In this example we search 13 crystals that contain tantalum for a density of states near the Fermi level of 0.633 states/eV per atom, allowing 0.020 states/eV per atom, and we calculate the density of states near the Fermi level of one candidate at a time with r2SCAN in VASP. Each candidate's mean nearest-neighbour distance is already available from earlier calculations, and the table below sets these values out.

| candidate | mean nearest-neighbour distance (Å) |
|---|---|
| TaNb4Ru5 (P2/m) | 2.642 |
| Ta2RuN3 (P-6) | 2.054 |
| TaW2MoC4 (Amm2) | 2.207 |
| TaP2 (P6/mmm) | 2.537 |
| TaNb2C3 (Cm) | 2.261 |
| Ti2TaRu4W (P4/mmm) | 2.687 |
| NaLaTa2O6 (Fm-3m) | 2.168 |
| Ta2SiGe (Pmc2_1) | 2.562 |
| TaNb3Mo2C3 (P3m1) | 2.160 |
| Ta2Nb3C2N3 (Amm2) | 2.230 |
| TaAlAgRu (F-43m) | 2.733 |
| TaNb2B2 (P4/mbm) | 2.235 |
| Hf2TaVSi4 (Pmmm) | 2.588 |

Our choice is guided by earlier results for crystals that contain tantalum, in which a larger mean nearest-neighbour distance mostly went along with a higher density of states near the Fermi level.

1. Beginning with Ti2TaRu4W, we find a density of states near the Fermi level of 1.153 states/eV per atom.
2. Since the result is too high, TaW2MoC4 comes next. Its mean nearest-neighbour distance of 2.207 Å is smaller. The calculation gives 0.357 states/eV per atom.
3. Since the value is too low, the search turns to a larger mean nearest-neighbour distance, choosing TaP2 (2.537 Å). It gives 0.591 states/eV per atom.
4. By a linear estimate from the last two results, the target should lie at a mean nearest-neighbour distance of about 2.596 Å. The candidate left that comes nearest is Hf2TaVSi4, with 2.588 Å, and its result is 0.450 states/eV per atom.
5. Contrary to the rule of thumb, Hf2TaVSi4 took us further from the target, which shows that the mean nearest-neighbour distance does not decide everything. The search goes on. As the last result is too low, we pick TaNb4Ru5, whose mean nearest-neighbour distance of 2.642 Å is larger, and find 0.624 states/eV per atom.

For TaNb4Ru5 we obtain 0.624 states/eV per atom, which meets the target of 0.633 states/eV per atom, and we stop after five runs.